Adjusting biaxial strain in the (001) plane to reach a target minimum direct gap in ZrO2 (P2_1/c)

This entry records a search for the biaxial strain in the (001) plane at which ZrO2 (P2_1/c) has a minimum direct gap of 3.654 eV, to within 0.010 eV. All runs use PBEsol in VASP. Only the settings -4.5, -3, -1.5 and 0 % were available for the calculations.

A first calculation was made at -4.5 %. It gave 4.043 eV. Because the first run was made at the extreme setting and its result was too high, the search can proceed in one direction only. The run at -1.5 % followed and gave 3.681 eV. The result moved towards the target without reaching it. A run further on, at 0 %, gave 3.629 eV. No available setting gives a result within the tolerance. The two settings on either side of the target of 3.654 eV are -1.5 % and 0 %, and the closer of them is 0 %, which gave 3.629 eV. Linear interpolation between their results indicates a setting of about -0.7 %.